Here is the search for a linear thermal expansion coefficient at 300 K of 11.7 ×10⁻⁶/K, within 0.7 ×10⁻⁶/K, among 12 crystals of space group R-3m. Each candidate was calculated in turn with PET-OMAD-S in UPET.

Earlier calculations already give the shear modulus of every candidate, listed below.

| candidate | shear modulus (GPa) |
|---|---|
| YMg2B6 | 125.90 |
| Ba2PCl | 15.76 |
| Nb2VB6 | 197.29 |
| NaYO2 | 47.91 |
| CaMgO2 | 84.19 |
| LiCoSe2 | 31.59 |
| KYTe2 | 17.87 |
| HfTaC2 | 170.57 |
| Ta2AlB6 | 162.09 |
| CaHgO2 | 27.68 |
| Ba2CuBrO2 | 13.00 |
| Y2ScGaN4 | 71.71 |

The guide here was a trend from earlier results for crystals of space group R-3m, in which a higher shear modulus mostly comes with a smaller linear thermal expansion coefficient at 300 K. NaYO2 came first and gave 15.0 ×10⁻⁶/K. With the result too high, CaMgO2 came next because of its higher shear modulus (84.19 GPa). It gave 11.9 ×10⁻⁶/K. Since this is within the tolerance, this crystal is the answer, found after two runs.